# The effective hole mass across crystals of three elements: looking for a given value

There are 11 crystals of three elements to choose from. The target is an effective hole mass of 2.332 mₑ, with a tolerance of 0.060 mₑ. The candidates are calculated one after another with r2SCAN in VASP.

Earlier calculations provide the minimum direct gap of all candidates. These values are listed below.

```
candidate     structure  minimum direct gap (eV)
VAlO4              Cmmm                      0.5
Si5Ge6Sn             Pm                      0.5
ScGa5N6              R3                      2.6
Ca2AsF            P-3m1                      0.4
Al7Sb2P5            R3m                      1.1
Al7As6P              R3                      2.4
LiInC      half-Heusler                      0.3
AlGa3Sb4           P3m1                      0.4
YTaO4              Cmmm                      3.2
In2HgS4             I-4                      1.6
ZrRhAs     half-Heusler                      1.7
```

Among crystals of three elements, a larger minimum direct gap mostly goes with a larger effective hole mass. This is known from earlier results. It helps us choose the next candidate.

1. The first candidate is Ca2AsF. Its effective hole mass comes out as 0.352 mₑ.
2. The result falls short of the target. The next crystal needs a larger minimum direct gap. YTaO4 fits this with 3.2 eV. Its result is 2.298 mₑ.

The target of 2.332 mₑ is met within the tolerance. The search over crystals took two runs.